**Matching a prescribed Debye temperature within a set of crystals of space group I-42m**

I want to find, among 11 crystals of space group I-42m, one with a Debye temperature of 362.6 K, within 10.0 K. I compute the candidates one after another with PET-OMAD-S in UPET 0.3.1. Known values of the mean nearest-neighbour distance, from earlier calculations, for each candidate:

| candidate | mean nearest-neighbour distance (Å) |
|---|---|
| InB3P4 | 2.05 |
| Ga4Bi2SbP | 2.51 |
| HfCu4S4 | 2.30 |
| In4SbP3 | 2.58 |
| LiZr4CuSb6 | 2.86 |
| Ge4SnPb3 | 2.69 |
| Cu2HgBr4 | 2.45 |
| Mg2AlAuTe4 | 2.68 |
| Al3InP4 | 2.39 |
| K2AlInTe4 | 2.90 |
| Rb3VO8 | 1.82 |

In earlier results for crystals of space group I-42m, the ones with a larger mean nearest-neighbour distance have mostly shown a lower Debye temperature. This guides which candidate I try next.

I begin with Ga4Bi2SbP and obtain a Debye temperature of 215.5 K. The last value is too low. I continue with HfCu4S4, whose mean nearest-neighbour distance of 2.30 Å is smaller, and get 314.2 K. The value is below the target. I move to InB3P4, whose mean nearest-neighbour distance is smaller (2.05 Å), and obtain 627.4 K. Search closed without a match. From the results so far and the rule that guided the search, the wanted crystal should have a mean nearest-neighbour distance between 2.05 Å and 2.30 Å, but none of the untried candidates falls in that range. The closest result was that of HfCu4S4, at 314.2 K.